This entry documents a search for the share of Ge replaced by Si at which Ge2N2O (Cmc2_1) attains a volume per atom of 14.41 Å³ (tolerance 0.10 Å³), using PBE in CP2K. Calculations are available only at the following settings: 0, 25, 50, 75 and 100 %.

The first run, at 25 %, gives 13.76 Å³. The value is too low, and a single point does not indicate the direction of change. A second run at 75 % gives 12.60 Å³.

As the previous step increased the distance from the target, the next run is at 0 %, on the opposite side. It yields 14.39 Å³. With this result the target of 14.41 Å³ is met within the tolerance, and the search ends.